We look for the biaxial strain in the (001) plane that brings the band gap of WSe3 (P4/mbm) to 0.962 eV, with a tolerance of 0.007 eV. The calculations use HSE06@PBE as implemented in GPAW. The structures used here come from a prior relaxation with PBE+D3(BJ). Runs can be carried out at -0.75, 0, +0.75 and +1.5 % but not in between or beyond these settings.

We start at −0.75 %, which gives 0.833 eV. Next came +0.75 %, which gave 0.923 eV. It was chosen because the first run, made at the outermost setting, had produced a value that was too low, leaving only the settings on one side.

A straight line through the last two runs reaches the target at about +1.40 %. The nearest available setting is +1.5 %, which gives 0.963 eV. This meets the tolerance, and the search ends here, having taken three runs in total.